The task is to find, among 13 crystals that contain bromine, the one with a longitudinal speed of sound of 4.8 km/s within 0.1 km/s. Calculations with PET-OMAD-S in UPET treat the candidates one by one.

The table below gives the known mean atomic mass for all candidates.

```
candidate             mean atomic mass (u)
RbBr (CsCl type)                        83
CsBr (rock salt)                       106
Sr2BrN (R-3m)                           67
K2IBr (P4/mmm)                          71
Li4I3Br (Pm-3m)                         61
SrCaBrN (P2/m)                          55
CuBr (wurtzite)                         72
RbBr (rock salt)                        83
Zn6P3I2Br (P31m)                        68
Rb2IBr (P4/mmm)                         94
AlSnBrN2 (I-4m2)                        51
Rb2TiBr2Cl4 (Imm2)                      58
Cs2InAgBr3Cl3 (Cmcm)                    83
```

In earlier results for crystals that contain bromine, the longitudinal speed of sound is mostly lower when the mean atomic mass is higher. The candidates are chosen with this in mind.

The search starts with Li4I3Br, whose longitudinal speed of sound comes out at 3.2 km/s. Since the value lies below the target, the search picks AlSnBrN2, whose mean atomic mass of 51 u is lower. It gives 6.0 km/s. A straight line through the last two results puts the target at a mean atomic mass of about 55 u. Among the remaining candidates, SrCaBrN comes nearest (55 u) and gives 4.8 km/s. This crystal is the one the search looks for, so the search stops here.